**Search over biaxial strain in the (110) plane for a given volume per atom of Li2AuAsTe4 (P-42m)**

For Li2AuAsTe4 (P-42m), the volume per atom depends on the biaxial strain in the (110) plane. Runs with PBE+D4 in CP2K 2026.2 find the biaxial strain in the (110) plane that gives 29.10 Å³, within 0.02 Å³. The choice of setting is limited to -2.4, -1.6, -0.8 and 0 %.

The first run, at 0 %, gives 29.38 Å³.

Result so far: too high. From physics, stretching a crystal usually gives it more volume. The search therefore continues with -1.6 %, which gives 29.10 Å³. The result is close enough to the target. No further run is needed.